For Al2O3 (R-3c), what pressure gives a minimum direct gap of 7.317 eV within 0.040 eV? Calculations with r2SCAN, done in GPAW, will tell us. The structures themselves come from an earlier relaxation with PBEsol, not from the method used for the properties. Keep in mind that the search is limited to the settings 0, 5, 10 and 15 GPa, because runs can only be carried out at these.

Our first calculation is at 0 GPa. The result is 7.063 eV. With the starting setting at one extreme and its result too low, the remaining options all lay in one direction. Following that direction, 10 GPa was run next and gave 7.547 eV.

A straight line through the last two runs reaches the target at about 5.2 GPa. The nearest available setting is 5 GPa, which gives 7.312 eV. That is close enough to the target of 7.317 eV, and no further runs were needed. In total the search took three runs.

To see the runs side by side, the table below gives each of them in the order it was carried out.

| pressure (GPa) | minimum direct gap (eV) |
|---|---|
| 0 | 7.063 |
| 10 | 7.547 |
| 5 | 7.312 |